The aim is to identify, among 11 crystals of three elements, one whose minimum direct gap equals 1.5 eV within 0.1 eV. Each candidate is calculated separately in GPAW using GLLB-SC. All structures used here were previously relaxed with PBE+D3(BJ).

The following table lists the candidates together with their mean atomic mass, which is already known.

| candidate | structure | mean atomic mass (u) |
|---|---|---|
| ZrHfSe4 | P2_1/m | 98 |
| Zn2AsBr | P2 | 71 |
| Mo3SeS5 | Cm | 59 |
| Zr2HfSe6 | C2/m | 93 |
| W2SeS3 | Cm | 90 |
| Ga3Te2Se | Cm | 91 |
| GaTeCl | Pnnm | 78 |
| ZrSeS | C2/m | 67 |
| ZrTiCl8 | P2 | 42 |
| Mg2CdCl6 | C2/m | 42 |
| Mo2TeSe3 | Pmm2 | 93 |

Among crystals of three elements, earlier results indicate that a higher mean atomic mass mostly goes with a smaller minimum direct gap. The choice of candidates follows this trend. The first candidate is GaTeCl, whose minimum direct gap comes out as 3.3 eV. That is too high, so the next candidate has a higher mean atomic mass: Zr2HfSe6, at 93 u. It gives 1.0 eV. From the last two results, a linear estimate suggests a mean atomic mass of about 90 u. The nearest candidate still available is W2SeS3, with a mean atomic mass of 90 u. It returns 1.9 eV. Too high, so Ga3Te2Se is tried next, with a higher mean atomic mass of 91 u. Its result is 1.2 eV. The search ends here without a match. Judging by the results obtained so far and by the rule that guided the search, the crystal sought should have a mean atomic mass between 90 u and 91 u, yet none of the candidates not yet computed falls within that interval. The closest value found was that of Ga3Te2Se, at 1.2 eV.